Our search covers 10 crystals that contain lead. The target is a shear modulus of 36.18 GPa with a tolerance of 1.00 GPa. Each step is one calculation with PBEsol in SIESTA.

Earlier calculations provide a useful starting point. The table lists the formation energy of every candidate.

```
candidate    structure  formation energy (eV/atom)
ZnPb3S4          Pm-3m                      −0.477
BaSrPb4           P2/m                      −0.490
ZnPdPb2O6           R3                      −0.913
KPb2       cubic Laves                      −0.194
La3Pb       Cu3Au type                      −0.408
InPb              R-3m                      −0.001
BaPb2As2         P-3m1                      −0.488
BaGe2PbO6        Fm-3m                      −1.851
Ca3PbF8          Pm-3m                      −3.710
Cd3PbS4          Pm-3m                      −0.560
```

For crystals that contain lead, earlier results suggest a pattern. Where the formation energy is higher, the shear modulus is mostly lower. We let this guide the search. Our first calculation is for BaGe2PbO6. The shear modulus is 114.49 GPa. The value is above the target. We therefore choose InPb, which has a higher formation energy of −0.001 eV/atom, and obtain 5.52 GPa. A straight line through the last two results puts the target at a formation energy of about −0.522 eV/atom. Of the crystals left, BaSrPb4 comes nearest, with −0.490 eV/atom. It gives 16.43 GPa. Too low. To bring the value up, we move to a lower formation energy. The next candidate is ZnPdPb2O6 with −0.913 eV/atom, and it gives 35.92 GPa. The result lies within the tolerance, so we have found the crystal we wanted after four runs.